At which biaxial strain in the (001) plane does the volume per atom of Sb2O3 (Pccn) reach 17.125 Å³, within 0.070 Å³? PBEsol calculations in VASP 6.6.1 answer this. The entries for this crystal cover 0, +1.5, +3 and +4.5 % and no other settings.

At 0 %, the starting point, the result is 16.178 Å³. The current result is too low, and stretching a crystal usually gives it more volume. The search therefore moves to +1.5 %. This gives 16.634 Å³.

Drawing a straight line through the last two runs puts the target near +3.1 %. The closest available setting is +3 %, which gives 17.110 Å³. The result meets the target of 17.125 Å³ within the tolerance. The search is complete.